For TiPt8 (I4/mmm), we look for the share of Pt replaced by Ni that brings the distance to the site's neighbours to 2.814 Å, allowing a tolerance of 0.003 Å. Each run is a PET-OMat-S calculation in UPET 0.3.1. Keep in mind that runs are possible at 0, 4.17, 6.25 and 12.5 % and at no other settings.

The first run, at 12.5 %, gives 2.757 Å. Since the first run sat at an extreme setting and gave too low a value, only one direction is left to search. The next run used 6.25 %. It gave 2.769 Å. That step helped, though not enough, so we continue to 4.17 %. The result there is 2.773 Å. Since the last step went the right way without going far enough, we take 0 %, further along. It yields 2.812 Å. With this, the target of 2.814 Å is met within the tolerance, and we stop.